Goal: an effective hole mass of 0.609 mₑ for MoS2 (P6_3/mmc), within 0.006 mₑ, set by biaxial strain in the (0001) plane. All runs are LDA calculations in PySCF 2.15.1. Structural relaxation was done separately, with PBE+D3(BJ), before these runs. Only the following settings are available for runs: -1, 0, +1 and +2 %.

The search begins at −1 %, with a result of 0.734 mₑ. The first run already used a setting at the end of the range, and its value came out too high. That leaves only the settings on one side of it, so the next run uses +1 %. It gives 0.642 mₑ.

A linear estimate from the last two runs puts the target at about +1.7 %. The run at +2 %, the closest setting, gives 0.607 mₑ. That meets the target within the tolerance. The search stops here after three runs.